For K (bcc), the density of states near the Fermi level depends on the share of K replaced by Li. The search seeks a density of states near the Fermi level of 0.50 states/eV per atom, within 0.01 states/eV per atom. The calculations use VASP 6.6.1 with PBEsol. Calculations are available only at 0, 25, 50, 75 and 100 %.

At 25 %, the first result is 0.68 states/eV per atom.

The value is too high. With only one run, the direction is unclear. A run at 75 % gives 0.58 states/eV per atom.

The last run came closer without reaching the target. The search continues to 100 %. This yields 0.50 states/eV per atom.

The result lies within the tolerance. No further runs were needed.